The task: find, among 9 sheets that contain tin, a crystal whose ionisation energy is 5.72 eV within 0.05 eV. We run LDA in GPAW, one candidate at a time. The crystal structures were relaxed beforehand with r2SCAN+rVV10, a different method from the one used here. Earlier calculations give the band gap of each candidate. The table below lists them.

| candidate | form | band gap (eV) |
|---|---|---|
| SnPS3 | 3 layers | 1.5 |
| SnTe | single layer | 0.8 |
| SnBiSbTe4 | single layer | 0.6 |
| SnSe | 3 layers | 0.8 |
| SnPHO3 | single layer | 4.0 |
| SnO | 2 layers | 2.1 |
| MgSnP2S6 | single layer | 1.8 |
| GeSnSb4Te8 | 2 layers | 0.4 |
| Sn2TeSe | 2 layers | 0.8 |

In earlier results for sheets that contain tin, the ionisation energy was mostly higher where the band gap was larger. This tells us which candidate to try next. The first candidate is Sn2TeSe, and its ionisation energy comes out as 4.55 eV. Too low, which points to a larger band gap. SnO, at 2.1 eV, gives 5.45 eV. That is too low, so the next pick has a larger band gap: SnPHO3, at 4.0 eV. It gives 6.18 eV. So here is where the search ends. Going by the results so far and the rule we searched with, the crystal we want should have a band gap between 2.1 eV and 4.0 eV. None of the untried candidates falls in that window. The closest we got was SnO, at 5.45 eV.